**Crystals of space group C2/m: finding a match for a target formation energy**

Out of 12 crystals of space group C2/m, which one has a formation energy of -2.01 eV/atom, within 0.08 eV/atom? We calculate formation energy one candidate at a time with PBE in VASP. From earlier calculations we already know the mean nearest-neighbour distance for every candidate. The table lists them.

```
candidate   mean nearest-neighbour distance (Å)
V2CoNiSi8                                  2.34
Ba2LaTaO6                                  2.19
Sr2SiN2Cl2                                 2.28
Zr2NbAl9                                   2.75
ZrHf2WC4                                   2.25
Li2VMn3O8                                  1.93
Al5Cu3Ag2                                  2.52
CoNi2Pt                                    2.53
Cd5HgTe6                                   2.88
Al3Ag                                      2.85
Sc4InN5                                    2.23
YSc6InN8                                   2.25
```

So to pick the next candidate, we lean on what earlier results show for crystals of space group C2/m: those with a larger mean nearest-neighbour distance mostly have a higher formation energy. Our first calculation is for CoNi2Pt, and it gives -0.04 eV/atom. Since the result is above the target, we pick Li2VMn3O8 with its smaller mean nearest-neighbour distance of 1.93 Å. That gives -1.99 eV/atom. So this is the crystal we were looking for.